Runs with AM05 in VASP determine at which biaxial strain in the (111) plane the strain normal to the plane of GaCo (CsCl type) comes to -0.82 %, within 0.10 %. No settings other than -1.5, -0.75, +0.75 and +1.5 % are available for runs.

Starting at +0.75 % gives -0.45 %. The current value is too high. It is known that a crystal that is stretched in a plane usually gets thinner across it. The next setting is therefore +1.5 %, giving -0.86 %. The result is within the tolerance, and the search stops.